The mean nearest-neighbour distance of Fe2Si (P-3m1) should come to 2.3488 Å, within 0.0005 Å. The question is which shear strain between [0001] and [11-20] achieves this. Runs with PBEsol in the unnamed plane-wave code are used to find out. The search is limited to 0, +0.75, +1.5 and +2.25 %. Runs cannot be made at any other setting.

A first calculation at 0 % gives 2.3584 Å. No setting lies past the one used first. That first value was too high. The search can therefore move in one direction only. It moves to +0.75 %, which gives 2.3559 Å. A linear estimate from the last two runs points to about +2.88 %. The closest setting that can be used is +2.25 %. The result there is 2.3491 Å. Result at +2.25 %: 2.3491 Å. It meets the target. The search needed three runs.